**A target formation energy among crystals of space group P6_3/mmc that contain silver**

Using PET-OMat-S in UPET 0.3.1, the formation energy is calculated candidate by candidate until one of the 8 crystals of space group P6_3/mmc that contain silver comes within 0.0200 eV/atom of 0.1364 eV/atom.

Each candidate's volume per atom comes from earlier calculations and is shown in the following table.

| candidate | volume per atom (Å³) |
|---|---|
| Al3Ag | 18.46 |
| CdAg2 | 20.17 |
| Zr2AgC | 17.44 |
| MgAgN | 14.62 |
| MgAg2 | 19.76 |
| CuAgN | 13.05 |
| InNiAg | 16.91 |
| Ba3AgN | 36.42 |

Guided by earlier results for crystals of space group P6_3/mmc that contain silver, the search assumes that a larger volume per atom mostly means a lower formation energy. For Ba3AgN, the first candidate, the result is -0.3231 eV/atom. Since the value is below the target, a candidate with a smaller volume per atom is chosen: CdAg2, at 20.17 Å³. Its result is 0.0365 eV/atom. A linear estimate from the last two results gives a volume per atom of about 15.66 Å³. With 14.62 Å³, MgAgN is the closest of the remaining crystals, and it yields 0.1853 eV/atom. Following a straight line through the previous two results, a volume per atom of about 16.44 Å³ should hit the target. The candidate nearest to that is InNiAg (16.91 Å³), giving 0.1409 eV/atom. Here the search is complete. This is the crystal that matches 0.1364 eV/atom.